Runs with PBEsol in VASP were made to find the biaxial strain in the (001) plane at which Hf2N2O (C2/c) had a mean nearest-neighbour distance of 2.0686 Å, within 0.0020 Å. Calculations could be carried out only at -3, -2, -1 and 0 %.

A first calculation was made at 0 %. The result was 2.0749 Å. The run left the value too high. As stretching a crystal usually moves its atoms apart, the setting was moved to −2 %, and the result was 2.0545 Å.

From the last two runs, a linear estimate placed the target near −0.6 %. The nearest available setting, −1 %, gave 2.0646 Å. Between the neighbouring settings −1 % and 0 % the result crossed the target of 2.0686 Å, but neither setting gave a value within the tolerance, so no setting was found. The closest was −1 % at 2.0646 Å. On a straight line between the two results, the target was reached at about −0.6 %.